# A worked search: matching a target transverse speed of sound among crystals of space group C2/m

Using SevenNet-l3i5 in SevenNet, we calculate the transverse speed of sound of one candidate at a time, looking among 8 crystals of space group C2/m for one that gives 3.119 km/s within 0.090 km/s.

From earlier calculations, we already know the mean nearest-neighbour distance of each candidate. They are listed here.

\begin{tabular}{lr}
\hline
candidate & mean nearest-neighbour distance (Å) \\
\hline
Mg2Si2GeO8 & 1.7236 \\
Hf4SiGeN8 & 2.0176 \\
Zr3Hf2O10 & 2.2033 \\
Mg6ZnO7 & 2.1234 \\
CoNi2Pt3 & 2.6064 \\
Co4Ir & 2.4949 \\
Cd4PbSe5 & 2.8752 \\
La2ScGaO6 & 2.0919 \\
\hline
\end{tabular}

When we look at earlier results for crystals of space group C2/m, a larger mean nearest-neighbour distance tends to go with a lower transverse speed of sound. That gives us a sensible way to choose.

Our first calculation is for CoNi2Pt3, with a result of 2.162 km/s.

To bring the value up toward the target, we try Mg6ZnO7, with a smaller mean nearest-neighbour distance of 2.1234 Å. The result is 4.840 km/s.

From a linear estimate through the last two points, the target lay near a mean nearest-neighbour distance of 2.4338 Å. The nearest candidate left was Co4Ir, with 2.4949 Å. Its result was 2.934 km/s.

The result is below the target. Following the rule of thumb, we move to a smaller mean nearest-neighbour distance and choose Zr3Hf2O10 (2.2033 Å), which gives 3.551 km/s.

The search is now finished, and it has not found the crystal we were after. From the rule behind the search and the values computed so far, the mean nearest-neighbour distance should fall between 2.2033 Å and 2.4949 Å. Checking the remaining candidates shows that none of them is in this range. The nearest result came from Co4Ir, at 2.934 km/s.